Task: find which of 14 films that contain oxygen has a band gap of 4.38 eV within 0.20 eV, calculating the band gap with r2SCAN in VASP for one candidate at a time.

Known mean nearest-neighbour distances of the candidates, from earlier calculations:

| candidate | crystal structure | film | mean nearest-neighbour distance (Å) |
|---|---|---|---|
| Cd2Sn3O8(110) | C2/m | 10.9 Å | 2.0582 |
| MgHf2O5(001) | Cmcm | 15.5 Å | 1.9723 |
| PbO2(110) | rutile | 14.1 Å | 2.1404 |
| BiVO4(110) | I4_1/amd | 7.7 Å | 1.8180 |
| Al2O3(11-20) | R3m | 7.5 Å | 1.7879 |
| La2ZnNiO6(11-20) | R-3 | 5.5 Å | 1.9588 |
| SiO2(001) | P4_12_12 | 7.1 Å | 1.5752 |
| TaNbO5(010) | P2_1/m | 9.6 Å | 1.8766 |
| Ag2PdO2(010) | Immm | 11.4 Å | 2.1377 |
| ZnCdO2(11-20) | P3m1 | 6.8 Å | 1.9710 |
| Al4GeO8(001) | C2/m | 22.7 Å | 1.7869 |
| Nb2O5(010) | Pmmn | 19.5 Å | 1.8593 |
| TiO2(010) | Pbcn | 11.2 Å | 1.8507 |
| CsClO3(11-20) | R3m | 6.3 Å | 1.8110 |

For films that contain oxygen, earlier results link a larger mean nearest-neighbour distance mostly to a smaller band gap. The next candidate is picked accordingly.

First: Nb2O5(010), giving 1.61 eV. The result is too low. SiO2(001), with the smaller mean nearest-neighbour distance of 1.5752 Å, follows and gives 4.24 eV. The result meets 4.38 eV within the tolerance, and this crystal is the one looked for.